Search among crystals of space group P6_3/mmc by band gap

This section searches 8 crystals of space group P6_3/mmc for one with a band gap of 2.284 eV, within 0.050 eV, calculating one candidate at a time with PBE0@PBE in GPAW 26.7.0. Geometries come from an earlier relaxation with PBE+D3(BJ). The following table lists the known mean atomic mass of every candidate.

| candidate | mean atomic mass (u) |
|---|---|
| WSe2 | 113.9 |
| AlB2N3 | 15.1 |
| MoS2 | 53.4 |
| GaSe | 74.3 |
| MoSe2 | 84.6 |
| GaS | 50.9 |
| InSe | 96.9 |
| WS2 | 82.7 |

In earlier results for crystals of space group P6_3/mmc, those with a higher mean atomic mass were mostly the ones with a smaller band gap. This is used to pick the next candidate.

1. Starting with WSe2, the calculation gives 1.910 eV.
2. The next candidate, InSe, has a lower mean atomic mass (96.9 u), as the last result was too low. It gives 1.651 eV.
3. Contrary to the rule of thumb, the result for InSe is further from the target. The mean atomic mass alone does not settle the matter, and the search proceeds. Since the result is too low, the next candidate has a lower mean atomic mass. GaSe, with 74.3 u, gives 2.314 eV.

After three runs, GaSe gives 2.314 eV, which meets the target.